Among 11 crystals that contain silicon, we looked for a crystal whose density came to 4.9 g/cm³, to within 0.1 g/cm³, running PET-OMat-S in UPET for one candidate at a time. The mean atomic mass of every candidate was already known and was listed as follows.

```
candidate      structure  mean atomic mass (u)
GeSiC2                Cm                    31
CoNi3Si8            Cmmm                    38
Ti5NiPd2Si8           Pm                    46
Ag2SiPbO4          P-6m2                    64
CdCu2SiS4           Aem2                    49
Zr2HfTi4TaSi8         Cm                    60
Ta3SiGe4           P-43m                   108
ZrTiW2Si4           Pmm2                    77
Co3Ru2Si10        I4/mmm                    44
Co7NiSi8              R3                    43
NbVW2Si4Ge4         Pmma                    76
```

We relied on a trend from earlier results for crystals that contain silicon: a higher mean atomic mass mostly came with a higher density.

1. First up was GeSiC2. Its density was 4.6 g/cm³.
2. The value was too low. Next came CoNi3Si8, a crystal with a higher mean atomic mass (38 u), and it gave 4.9 g/cm³.

That matched the target of 4.9 g/cm³, and the search ended after two runs.